Tuning the surface energy of Li2AgSn2 (I4_1/amd) by varying the thickness of a film with (001) faces

This search looked for the thickness of a film with (001) faces that gave Li2AgSn2 (I4_1/amd) a surface energy of 1.092 J/m², within 0.001 J/m². The surface energy was calculated with PBEsol, using GPAW. For this question, the available settings were 5, 9.9, 14.9 and 19.8 Å, and each run used one of these values.

The search began at 9.9 Å, with a result of 1.089 J/m².

The value was below the target. Since one run could not show the direction, a second run was made at 19.8 Å, which gave 1.101 J/m².

The target lay between the results at 9.9 Å and 19.8 Å, so the next run was at 14.9 Å, between the two. It gave 1.092 J/m².

This result was close enough to the target of 1.092 J/m², and the search was stopped after three runs.

The runs were recorded in the table below in the same order as they were made.

```
thickness (Å)  surface energy (J/m²)
9.9                            1.089
19.8                           1.101
14.9                           1.092
```